Calculations with PET-MAD-S 1.6 in UPET 0.3.1 were used to find the share of Bi replaced by Sn at which PtBi (NiAs type) has a lattice parameter a of 4.3367 Å, within 0.0080 Å. No setting other than 0, 6.25, 12.5 and 25 % is accessible to the calculations.

At 12.5 %, the first calculation gave 4.3590 Å.

Since one run alone gives no direction and the value was too high, a second run followed at 25 %. It yielded 4.3204 Å. No available setting meets the tolerance. The results for 12.5 % and 25 %, two adjacent settings, lie on either side of 4.3367 Å. The better of these is 25 %, giving 4.3204 Å. Interpolating linearly between them, the target would be reached at about 19.7 %.